**Finding the biaxial strain in the (0001) plane that gives Re (hcp) a wanted density**

The task: find the biaxial strain in the (0001) plane at which Re (hcp) has a density of 20.370 g/cm³, to within 0.070 g/cm³. Each run is a PBE calculation in Quantum ESPRESSO. Only the settings -2.4, -1.2, 0, +1.2 and +2.4 % are available for runs.

We start at 0 % and get 20.684 g/cm³. The current value is too high. Since stretching a crystal usually lowers its density, we choose +1.2 %, and the result is 20.365 g/cm³. This is within the tolerance, so the search stops here. Between the runs, exactly 20.370 g/cm³ would lie at about +1.18 %, by interpolation.